For 10 crystals of space group P3m1 that contain carbon, the question is which one has an elastic constant C33 of 511.3 GPa, give or take 10.0 GPa. The elastic constant C33 of each candidate is calculated in turn with PBEsol in the unnamed plane-wave code. From earlier calculations, the candidates have the following values of the formation energy.

| candidate | formation energy (eV/atom) |
|---|---|
| MoSi3C4 | 0.01 |
| TaNb3CN3 | -0.64 |
| NbMo3CN3 | -0.68 |
| TaSi3C4 | -0.07 |
| ZrMo3CN3 | -0.70 |
| Si2Ge3C | 0.39 |
| Si4GeC5 | -0.13 |
| Si4SnC5 | 0.05 |
| TiMo3CN3 | -0.78 |
| NbSi3C4 | -0.05 |

Earlier results for crystals of space group P3m1 that contain carbon show that those with a higher formation energy mostly have a lower elastic constant C33. This guides the choice of candidates.

First in line is NbMo3CN3, with an elastic constant C33 of 828.6 GPa. That is too high, so a crystal with a higher formation energy comes next: Si4SnC5, with 0.05 eV/atom. It gives 487.6 GPa. Drawing a straight line through the last two points, the target lies near a formation energy of 0.00 eV/atom. The closest candidate left is MoSi3C4, at 0.01 eV/atom, with a result of 511.8 GPa. Here the search is complete. This is the crystal that matches 511.3 GPa.